Objective: identify which of 10 crystals of space group C222_1 has a formation energy of -2.402 eV/atom, within 0.100 eV/atom. The formation energy is calculated with PBEsol in SIESTA 5.4.2, one candidate at a time. For guidance, the already known mean atomic mass of the candidates is tabulated below.

```
candidate,mean atomic mass (u)
TaAl3O7,34
Si2Ge3Sn,65
GePb3C2,120
SnPb3C2,127
LaP3O9,29
AlGaInAs3,73
LaAs3O9,39
Ga2InP3,58
In3SbP2,88
LaSb3O9,50
```

Within crystals of space group C222_1, earlier results link a higher mean atomic mass to a higher formation energy in most cases. The selection relies on this. Candidate 1: Ga2InP3. Result: -0.315 eV/atom. The result is above the target, so the next candidate has a lower mean atomic mass: LaP3O9, at 29 u. It gives -2.446 eV/atom. This crystal meets the target of -2.402 eV/atom within tolerance. The search ends after two runs.